This section determines the biaxial strain in the (0001) plane at which AlP (wurtzite) has a mean nearest-neighbour distance of 2.329 Å, to within 0.002 Å, using LDA calculations in VASP. Only a fixed set of settings could be run, namely -2.25, -1.5, -0.75 and 0 %.

I began at 0 %, which gave 2.354 Å.

The last result was too high, and because stretching a crystal usually moves its atoms apart, the following run used -0.75 %. It returned 2.344 Å.

The last step went the right way but not far enough, so I continued to -2.25 %, which gave 2.324 Å.

The results at -2.25 % and -0.75 % enclose the target. A run at -1.5 %, between them, gave 2.333 Å.

The search ended without a match. The target of 2.329 Å falls between the results for the neighbouring settings -2.25 % and -1.5 %, but both lie outside the tolerance. I report -1.5 % as the closest, at 2.333 Å, and linear interpolation places the target near -1.83 %.